Which of 11 films with (11-20) faces that contain sulfur has a minimum direct gap of 2.1 eV, within 0.1 eV? We calculate the minimum direct gap for one candidate at a time with LDA in CP2K 2026.2.

The mean nearest-neighbour distance of every candidate is known from earlier calculations. The table lists them.

```
candidate,crystal structure,film,mean nearest-neighbour distance (Å)
ZnAlPS(11-20),–,"13 Å, P at the surface",2.29
NaBiS2(11-20),R-3m,6.0 Å,2.74
MgZnSeS(11-20),P3m1,6.1 Å,2.34
Cd2SeS(11-20),P3m1,8.4 Å,2.50
AlTlSeS(11-20),R3m,5.5 Å,2.46
SnPbTeS(11-20),R3m,6.5 Å,2.69
GeSnTeS(11-20),R3m,8.3 Å,2.56
Zn7Al7Sb2P5S7(11-20),–,"13 Å, Sb at the surface",2.31
CdZnS2(11-20),R3m,7.9 Å,2.33
Pb2SeS(11-20),R3m,6.3 Å,2.64
Hg2TeS(11-20),R3m,6.6 Å,2.55
```

Earlier results for films with (11-20) faces that contain sulfur link the two properties: a larger mean nearest-neighbour distance usually means a smaller minimum direct gap. We use this to choose.

Starting with NaBiS2(11-20), we obtain 0.3 eV.

This lies below the target. We move to a smaller mean nearest-neighbour distance and pick MgZnSeS(11-20) (2.34 Å). It gives 2.6 eV.

Assuming a straight line through the last two results, the target lies at a mean nearest-neighbour distance of about 2.43 Å. We pick AlTlSeS(11-20), whose mean nearest-neighbour distance of 2.46 Å is closest, and get 2.1 eV.

That matches the target of 2.1 eV. The search ends here.